Finding the share of Al replaced by Ga that gives AlAgS2 (P3m1) a chosen mean nearest-neighbour distance

Which share of Al replaced by Ga gives AlAgS2 (P3m1) a mean nearest-neighbour distance of 2.411 Å, within 0.002 Å? To find out, we calculate the mean nearest-neighbour distance with PBEsol in GPAW 26.7.0 at several settings. The choice is restricted to 0, 33.3, 66.7 and 100 %, since these are the only settings at which a run can be made.

Starting at 0 %, we find 2.400 Å. An extreme setting was used first, and it produced a value below what we want. The search can only go one way from there. The next run, with 66.7 %, gives 2.410 Å. The search is finished, since this value is close enough to 2.411 Å. It took two runs.